For ScNiO3 (P4mm), which pressure gives a density of 4.839 g/cm³ within 0.010 g/cm³? Calculations with PBEsol in VASP answer this. Results can be obtained only for 0, 1.5, 3, 4.5 and 6 GPa.

Run 1 at 6 GPa gives 5.044 g/cm³. It is known that pressure raises the density. The value is too high, so 4.5 GPa is the next setting. It gives 4.996 g/cm³. By a straight line through the last two results, the target lies at about −0.4 GPa. Closest setting: 0 GPa. It gives 4.839 g/cm³. This falls within the tolerance, and the search is done.